### Search among films that contain zinc by ionisation energy

Among 17 films that contain zinc, a crystal with an ionisation energy of 5.71 eV within 0.05 eV is sought. The ionisation energy is calculated for one candidate at a time, with r2SCAN in GPAW 26.7.0.

The band gap of each candidate is known from earlier calculations and is listed below.

```
candidate          crystal structure    film  band gap (eV)
Zn3SO2(110)                   Cmc2_1  10.2 Å          2.196
CdZnS2(11-20)                    R3m  11.8 Å          2.266
ZnPbSeS(10-10)                P6_3mc  10.2 Å          1.419
ZnSe(10-10)                 wurtzite  14.0 Å          2.178
Zn4SeS3(11-20)                  P3m1   9.6 Å          2.882
ZnHgTeSe(11-20)                 P3m1  10.8 Å          1.192
Zn3SeS2(11-20)                  P3m1   5.8 Å          2.723
ZnSiAsP(010)                      Cc   3.9 Å          1.534
ZnCd2SeS2(100)                 I-4m2   8.1 Å          1.923
ZnSiP2(110)                    I-42d   9.5 Å          1.208
ZnCd2Te2Se(010)                 Imm2   6.6 Å          1.512
Zn2BeS3(11-20)                  P3m1   3.7 Å          3.936
ZnCd2TeSe2(11-20)               P3m1   4.4 Å          2.385
ZnSn2O3(100)                    C2/m   4.4 Å          0.950
ZnCdHgTe3(11-20)                P3m1   9.0 Å          1.565
HgZnTe2(11-20)                   R3m   8.9 Å          1.472
ZnHgSe2(11-20)                   R3m  10.4 Å          1.244
```

Among films that contain zinc, a larger band gap has mostly gone with a higher ionisation energy in earlier results. The choice of candidate is guided by this. The first candidate is ZnSiAsP(010), with a calculated ionisation energy of 5.85 eV. A smaller band gap is sought because the last value is too high. The candidate ZnHgSe2(11-20) (1.244 eV) is taken and gives 5.73 eV. This crystal is therefore the one sought, and the search ends after two runs.